Which biaxial strain in the (001) plane gives WB4 (Immm) a density of 8.603 g/cm³, to within 0.020 g/cm³? Calculations with MACE-MPA-0 in MACE are used to find out. Consider only -1.5, -0.75, 0, +0.75 and +1.5 %, since runs at any other setting are not possible here.

Start with 0 %. The result is 8.725 g/cm³. The current result is too high. It is known that stretching a crystal usually lowers its density. The search therefore moves to +1.5 %, which gives 8.559 g/cm³. From the last two runs, a linear estimate gives +1.10 %. The run at the nearest setting, +0.75 %, yields 8.642 g/cm³. Result. Between +0.75 % and +1.5 % there is no further setting, and the target 8.603 g/cm³ lies between their results. Neither is within the tolerance. The best available choice is +0.75 %, which gives 8.642 g/cm³. Interpolating linearly, the target corresponds to about +1.10 %.